Data on CsPbBr3 (cubic perovskite): density versus share of Br replaced by I

The search described below seeks the share of Br replaced by I at which CsPbBr3 (cubic perovskite) has a density of 4.707 g/cm³, within 0.004 g/cm³, with every run done with SCAN in VASP. Runs are available at 0, 16.7, 66.7, 83.3 and 100 % and at no other settings, which means the setting in question can only be one of these.

Starting at 66.7 %, the calculation gives 4.763 g/cm³. This is too high, and since one run alone does not show which way to go, a second run is made at 83.3 %, giving 4.771 g/cm³. That step led in the wrong direction, and a run on the opposite side, at 16.7 %, yields 4.709 g/cm³. That is close enough to 4.707 g/cm³ to fall within the tolerance, and no further runs were needed.